The aim is to find the pressure that brings the density of Li2Ag4O3 (P-3m1) to 7.862 g/cm³, within a tolerance of 0.030 g/cm³. The calculations are carried out with PBEsol in SIESTA. It should be recorded that runs were possible at 0, 2, 4, 6 and 8 GPa and at no other settings.

The first run, at 0 GPa, gave 7.238 g/cm³.

The present result is too low, and because pressure raises the density, the appropriate side of the range is clear. The next run, at 4 GPa, returned 7.594 g/cm³.

Since the last step did not go far enough, 6 GPa was tried next. The result was 7.749 g/cm³.

A straight line through the last two runs reaches the target at about 7.5 GPa. The nearest available setting, 8 GPa, gave 7.881 g/cm³.

This result falls within the accepted tolerance around the target of 7.862 g/cm³. No further setting was tested.

The following table lists the runs in the order of their execution.

| pressure (GPa) | density (g/cm³) |
|---|---|
| 0 | 7.238 |
| 4 | 7.594 |
| 6 | 7.749 |
| 8 | 7.881 |